# Finding the biaxial strain in the (10-10) plane at which FeNiPdPt (R3m) reaches a target volume per atom

Which biaxial strain in the (10-10) plane gives FeNiPdPt (R3m) a volume per atom of 13.082 Å³, within 0.020 Å³? Runs with EAM in LAMMPS 22 Jul 2025 are carried out until this is settled. Only the settings -2, -1, 0, +1 and +2 % can be used in the calculations.

A first calculation is made at +2 %. The result is 13.320 Å³. The value obtained so far is too high. Since stretching a crystal usually gives it more volume, the next run uses +1 %, which gives 13.198 Å³. The last two runs suggest, by a linear estimate, a setting of about 0.0 %. The closest one available is 0 %, and it yields 13.078 Å³. The result falls within the tolerance, and the search stops after three runs.

The runs described in this section are listed below in chronological order.

```
strain (%),volume per atom (Å³)
2,13.320
1,13.198
0,13.078
```